The band gap of AlH3 (R-3c) is to be brought to 1.81 eV, within 0.06 eV, by choosing the thickness of a film with (11-20) faces. Each run is a PBEsol+D3(BJ) calculation in GPAW. The geometries used here come from relaxations with PBE. The runs are restricted to 4.5, 6.7, 9 and 11.2 Å, and no other settings are available.

Starting at 11.2 Å, the calculation gives 1.61 eV.

Since the first run was already at an end of the range and came out too low, all remaining settings lie on one side. 9 Å is next and gives 1.84 eV.

This falls within the tolerance, which ends the search.